Which biaxial strain in the (001) plane gives ZrSnPb2O6 (Cm) a volume per atom of 13.935 Å³, within 0.030 Å³? This is found by calculation, with PBEsol in VASP. The available settings are -1.2, 0, +1.2 and +2.4 %, and no others.

The search begins at 0 %, which gives 14.124 Å³. -1.2 % is tried next because the value so far is too high and stretching a crystal usually gives it more volume. The result is 13.949 Å³. That is within the tolerance, so the search ends here.